### Biaxial strain in the (0001) plane required for a target volume per atom in Y2Ni2BiSb (R3m)

Target: a volume per atom of 21.6 Å³ for Y2Ni2BiSb (R3m), within 0.1 Å³. Parameter: biaxial strain in the (0001) plane. Method: PET-OMat-S in UPET 0.3.1. Calculations are available only at the following settings: -3, -1.5, 0, +1.5 and +3 %.

The first run, at 0 %, gives 22.0 Å³. So far the value is too high. It is known that stretching a crystal usually gives it more volume. The next setting is therefore −3 %, which gives 21.3 Å³. A linear estimate from the last two points puts the target near −1.7 %. The run at −1.5 %, the closest available setting, gives 21.6 Å³. The result is within the tolerance, so no further runs are needed. Total: three runs.